**Finding the right share of Si replaced by Sn for the formation energy of Si3Ge3N8 (C2)**

In this part we want to find the share of Si replaced by Sn at which the formation energy of Si3Ge3N8 (C2) reaches -0.48 eV/atom, within 0.03 eV/atom. To answer this we ran calculations with PBE in VASP 6.6.1. Our choice was restricted to the settings we could actually run, which were 0, 33.3, 66.7 and 100 %.

We started at 33.3 % and got -0.20 eV/atom.

Since this is too high and we do not yet know which way the value changes, we also ran 100 %, which gives 0.21 eV/atom.

We went in the wrong direction there. Switching to the other side, at 0 %, gives -0.49 eV/atom.

This meets the target of -0.48 eV/atom within the tolerance, which ends the search.

Here are all of the runs from this section, listed in the order they were carried out.

| share replaced (%) | formation energy (eV/atom) |
|---|---|
| 33.3 | -0.20 |
| 100 | 0.21 |
| 0 | -0.49 |